# Finding the biaxial strain in the (001) plane that gives CaTe (rock salt) a chosen band gap

Using PBEsol in VASP, we search for the biaxial strain in the (001) plane at which the band gap of CaTe (rock salt) equals 1.29 eV, give or take 0.01 eV. Calculations are available only at -3.6, -2.4, -1.2 and 0 %, so the answer has to be one of these settings.

The search opens with a run at 0 %, which gives 1.35 eV.

Too high at the outermost setting: the remaining candidates all lie on one side. Moving to −2.4 %, we obtain 1.21 eV.

The linear estimate from the last two runs is about −1.0 %. The nearest setting we can use is −1.2 %, giving 1.28 eV.

The result is therefore acceptable and no further runs are needed.

For reference, the table below gathers all the runs, in the order in which they were made.

| strain (%) | band gap (eV) |
|---|---|
| 0 | 1.35 |
| −2.4 | 1.21 |
| −1.2 | 1.28 |